# Search among crystals that contain indium for a given maximum zone-centre phonon frequency without LO shift

Target maximum zone-centre phonon frequency without LO shift: 318.2 cm⁻¹, within 20.0 cm⁻¹. Candidates: 16 crystals that contain indium. Calculated one by one, PET-OMAD-S+D3(BJ), UPET.

Each candidate's mean atomic mass is already available. Here it is.

```
candidate    structure  mean atomic mass (u)
Y2ScInN4          P2/m                    49
In5As2P3          Imm2                    82
YSc2InN4          Cmmm                    44
Al2GaIn2As5        R3m                    73
AlIn4Sb3P2         R3m                    91
Sc2AlInN4         C2/m                    36
YAl2InN4           R3m                    39
GaInSb2          P-4m2                   107
YSc2InN4         I-4m2                    44
Al2In5As6N        Imm2                    78
AlGaIn2Sb4         R3m                   102
ScInN2        I4_1/amd                    47
NaSrIn3P4        P-43m                    64
AlGaInP3          Imm2                    51
Al2GaIn2N5         R3m                    42
GaInSb2           P3m1                   107
```

For crystals that contain indium, a higher mean atomic mass mostly goes with a lower maximum zone-centre phonon frequency without LO shift. That is from earlier results. We use it to pick the next candidate.

Run 1 is Y2ScInN4. Its maximum zone-centre phonon frequency without LO shift comes out at 593.8 cm⁻¹.

The value is too high. With a higher mean atomic mass of 91 u, AlIn4Sb3P2 is next and gives 341.7 cm⁻¹.

From the last two results, a straight line points to a mean atomic mass of about 95 u. Ran AlGaIn2Sb4 (102 u): 319.0 cm⁻¹.

So this crystal meets the target of 318.2 cm⁻¹. Search finished after three runs.